# Search for a specific volume per atom among crystals of three elements

The question is which of 10 crystals of three elements has a volume per atom of 24.4 Å³, within 0.5 Å³. The volume per atom was calculated for one candidate at a time, with PBEsol in GPAW. Each candidate's mean atomic mass, which was available beforehand, is given below.

```
candidate         structure  mean atomic mass (u)
KMgF3      cubic perovskite                    24
Hf5Nb3C8               P4mm                    79
TiTa2N3              I4/mmm                    75
Y2HfNb                 Pmm2                   112
AlGa2Sb3               P3m1                    89
Ge4TeSe3                R3m                    82
HfTiSi4                Amm2                    56
AlBiSe3                R-3c                    95
TlH2F                P4/mmm                    56
Ga3InAs4                 Pm                    78
```

Earlier results for crystals of three elements show that those with a higher mean atomic mass mostly also have a larger volume per atom, and this is used to guide the choice of candidates.

The first candidate is Hf5Nb3C8, with a calculated volume per atom of 11.8 Å³. That is too low, so the next candidate should have a higher mean atomic mass: Y2HfNb, at 112 u. It gave 24.2 Å³. That matches the target of 24.4 Å³, so this crystal is the one looked for.